The target is a substitution energy of −0.478 eV within 0.100 eV. Candidates are 11 silicon-doped crystals that contain germanium, calculated successively with r2SCAN in the unnamed code.

Earlier calculations give the change in volume per atom of each candidate:

```
candidate	crystal structure	defect	change in volume (%)
GeSe2	I-42d	Si-doped, cell of 48 atoms	-0.376
Fe2CoGe	F-43m	Si-doped, cell of 32 atoms	-0.753
Ti4Co7Ge6	Im-3m	Si-doped, cell of 34 atoms	-0.496
CuIrGeS4	Imma	Si-doped, cell of 28 atoms	-1.125
Ge3C5	P-43m	Si-doped, cell of 64 atoms	-0.431
Zr5Ge3	P6_3/mcm	Si-doped, cell of 32 atoms	-0.237
CuGe2As3	Cc	Si-doped, cell of 36 atoms	-0.518
TaGe2	P6_222	Si-doped, cell of 27 atoms	-0.573
Cu2GeO4	I4_1/amd	Si-doped, cell of 28 atoms	-1.000
Zr5TaGe4	P4/m	Si-doped, cell of 30 atoms	-0.339
In2Ge2O7	C2/m	Si-doped, cell of 33 atoms	-1.555
```

Among silicon-doped crystals that contain germanium, a larger change in volume per atom has mostly gone with a higher substitution energy in earlier results, and this guides the search.

We start with Si-doped Zr5Ge3, whose substitution energy comes out as 0.007 eV.

Since the value lies above the target, we turn to Si-doped GeSe2, whose change in volume per atom is smaller at −0.376 %. It gives −0.608 eV.

Linear estimation suggests a change in volume per atom of about −0.347 %. Among those left, Si-doped Zr5TaGe4 (−0.339 %) is closest, with a result of −0.146 eV.

No untried candidate has a change in volume per atom between −0.376 % and −0.339 %, the interval implied by the results so far and by the rule guiding the search. The search therefore ends without a match. The closest result is −0.608 eV, for Si-doped GeSe2.